Finding the share of Nb replaced by Hf at which NbMo (CsCl type) reaches a target density of states near the Fermi level

The aim is to find the share of Nb replaced by Hf at which NbMo (CsCl type) has a density of states near the Fermi level of 0.854 states/eV per atom, within 0.030 states/eV per atom. Each run is a PBEsol calculation in GPAW. No settings other than 0, 6.25, 12.5 and 25 % can be run.

A first calculation at 6.25 % yields 0.722 states/eV per atom.
This is below the target. One run does not show which way to go, so a second run is made at 0 %. It gives 0.666 states/eV per atom.
From the last two runs, a linear estimate gives roughly 21.0 %. The closest setting that can be used is 25 %. It yields 0.956 states/eV per atom.
The last two results, joined by a straight line, reach the target at about 16.2 %. At 12.5 %, the nearest available setting, the result is 0.789 states/eV per atom.
Result: no setting within tolerance. Best available is 12.5 % at 0.789 states/eV per atom. The target of 0.854 states/eV per atom falls between 12.5 % and 25 %, and a linear fit between them gives about 17.4 %.